**Setting the band gap of Ga4In2As3P3 (Cm) by means of the share of Ga replaced by Al**

To find the share of Ga replaced by Al that gives Ga4In2As3P3 (Cm) a band gap of 0.63 eV within 0.05 eV, I ran a series of r2SCAN calculations with VASP. Only a fixed set of settings could be run, namely 0, 12.5, 62.5, 75 and 100 %.

The starting point was 100 %, where the value came out as 1.56 eV. At the extreme setting used first, the result came out too high. This left settings on one side only, and the following run, at 75 %, gave 1.21 eV. A linear estimate from the last two results puts the target near 34 %. I used the closest available setting, 12.5 %, which gave 0.75 eV. Since the value moved toward the target but fell short, I went further, to 0 %, and obtained 0.60 eV. The result meets the target of 0.63 eV within the tolerance, which ended the search after four runs.